At which biaxial strain in the (010) plane does the density of CoNiPt2Si4 (Pm) come to 9.79 g/cm³, within 0.01 g/cm³? We determine this with PBEsol in VASP. The available settings are -3, -2, -1 and 0 %, and no others.

A first calculation at 0 % gives 9.72 g/cm³.

The current result is too low. It is known that stretching a crystal usually lowers its density. The search accordingly steps to -1 %, where the value becomes 9.79 g/cm³. The result meets the target within the tolerance, and the search stops after two runs.